To find the strain along [001] under uniaxial stress at which K2PdBr4 (P4/mmm) has a volume per atom of 33.5 Å³, within 0.1 Å³, a series of PBEsol calculations was run in VASP. Only the settings 0, +1, +2 and +3 % were available for the runs.

At 0 %, the first calculation gives a value of 33.1 Å³. At this point the result is too low. It is known that stretching a crystal usually gives it more volume. This points the search toward +2 %, where the value is 33.5 Å³. The value is close enough to the target, and the search ends after two runs.